We search 12 films with (100) faces for one with an ionisation energy of 5.90 eV, give or take 0.06 eV, running PBEsol in GPAW for one candidate at a time.

Earlier calculations supply the band gap of the candidates. They appear in the following table.

```json
[
  {"candidate": "GeSn(100)", "crystal structure": "Pmma", "film": "4.3 Å, H-capped", "band gap (eV)": 1.41},
  {"candidate": "SiSn(100)", "crystal structure": "Imm2", "film": "4.2 Å, H-capped", "band gap (eV)": 1.79},
  {"candidate": "BaTa2O6(100)", "crystal structure": "Pbam", "film": "9.1 Å", "band gap (eV)": 2.74},
  {"candidate": "SiGe(100)", "crystal structure": "I-4m2", "film": "7.8 Å, H-capped", "band gap (eV)": 1.03},
  {"candidate": "In2PN(100)", "crystal structure": "–", "film": "8 Å, P at the surface", "band gap (eV)": 0.85},
  {"candidate": "Sr2Zn2SbAsF2(100)", "crystal structure": "–", "film": "8 Å, Sb at the surface", "band gap (eV)": 0.54},
  {"candidate": "Sr2HfSnO6(100)", "crystal structure": "I4/m", "film": "8.5 Å", "band gap (eV)": 2.52},
  {"candidate": "PbClF(100)", "crystal structure": "P4/nmm", "film": "8.1 Å", "band gap (eV)": 3.76},
  {"candidate": "Cu2GeSe2S(100)", "crystal structure": "Cmc2_1", "film": "11.5 Å", "band gap (eV)": 0.47},
  {"candidate": "Mg3TeSeS(100)", "crystal structure": "Imm2", "film": "8.5 Å", "band gap (eV)": 2.15},
  {"candidate": "Si5Ge(100)", "crystal structure": "I-4m2", "film": "3.9 Å, H-capped", "band gap (eV)": 2.01},
  {"candidate": "Al2GaAs3(100)", "crystal structure": "Imm2", "film": "6.0 Å", "band gap (eV)": 0.21}
]
```

Earlier results for films with (100) faces show that those with a larger band gap mostly have a higher ionisation energy. This guides the choice of candidates. We begin the search at Sr2Zn2SbAsF2(100), which yields 3.27 eV. Since the value is too low, we try PbClF(100), which has a larger band gap (3.76 eV). Result: 6.72 eV. We fit a straight line to the last two results and find a band gap of about 2.99 eV. Among the rest, BaTa2O6(100) (2.74 eV) is nearest. It gives 5.87 eV. This is the crystal we want, and the search ends.